Finding the biaxial strain in the (0001) plane that gives NbWSiC (R3m) the desired density

The aim here is to find the biaxial strain in the (0001) plane at which the density of NbWSiC (R3m) reaches 9.73 g/cm³ within 0.01 g/cm³, using MACE-MPA-0 calculations in MACE. Runs are available at 0, +1.2, +2.4 and +3.6 % and at no other settings, which means the setting in question can only be one of these.

The initial run is made at +2.4 % and gives 9.64 g/cm³. It is known that stretching a crystal usually lowers its density. With the current value too low, this pointed the search toward +1.2 %, and the run there gave 9.73 g/cm³. This lies within the tolerance, so the search ends here after two runs.